The biaxial strain in the (0001) plane is varied until the calculated band gap of MnCd4S5 (R3m) comes within 0.004 eV of 0.612 eV. All runs use LDA+U in VASP 6.6.1. Structural relaxation preceded these calculations and was performed with LDA. The setting can take only the values -3, -2, -1 and 0 %, and no others are available for calculation.

Starting at 0 %, the calculation gives 0.656 eV. At the limit of the range the value obtained was higher than required. The search therefore moves inward to -2 %, for which the calculation gives 0.613 eV. This result lies within the tolerance, and the search ended.